# Locating the strain along [010] under uniaxial stress at which MgZn2CdO4 (Amm2) attains a given volume per atom

This section reports on a search for the strain along [010] under uniaxial stress at which MgZn2CdO4 (Amm2) attains a volume per atom of 14.132 Å³, with a tolerance of 0.010 Å³. All runs use PET-OMat-S in UPET. The available settings are limited to -1.6, -0.8, 0, +0.8 and +1.6 %, and calculations at intermediate values are not possible.

The initial run was made at 0 % and produced 14.041 Å³. Because stretching a crystal usually gives it more volume, a value that is too low indicates which side of the range to pursue. The run at +0.8 % was chosen on that basis and yields 14.089 Å³. On a straight-line estimate through the last two results, the target lies at about +1.52 %. The next run was therefore made at +1.6 %, the nearest possible setting, and gave 14.136 Å³. This lies within the tolerance of the target, and the search is concluded after three runs.